Crystals of space group Cmc2_1: locating a crystal with a chosen bulk modulus

We search 11 crystals of space group Cmc2_1 for a bulk modulus of 53.4 GPa. The tolerance is 10.0 GPa. Candidates are calculated one after the other with MACE-MPA-0 in MACE 0.3.16. Known values of mean nearest-neighbour distance from earlier calculations:

\begin{tabular}{lr}
\hline
candidate & mean nearest-neighbour distance (Å) \\
\hline
RbKTe3 & 3.189 \\
Cs2TeSe2 & 3.053 \\
SiSn2C3 & 2.003 \\
Ga4CO4 & 1.904 \\
VMo2N3 & 2.121 \\
Li2SnO3 & 1.962 \\
Mg3Ge2O7 & 1.938 \\
WMo2N3 & 2.166 \\
Mg2CdSe2S & 2.532 \\
Mg3TeSe2 & 2.636 \\
ZrTi3Si4 & 2.480 \\
\hline
\end{tabular}

In earlier results for crystals of space group Cmc2_1, a lower bulk modulus mostly comes with a larger mean nearest-neighbour distance. Candidates are chosen with this in mind.

First, Ga4CO4: the bulk modulus is 77.0 GPa.

Since the value is too high, we try Li2SnO3. Its mean nearest-neighbour distance of 1.962 Å is larger. The result is 54.4 GPa.

This crystal matches the target of 53.4 GPa. No further candidates are needed.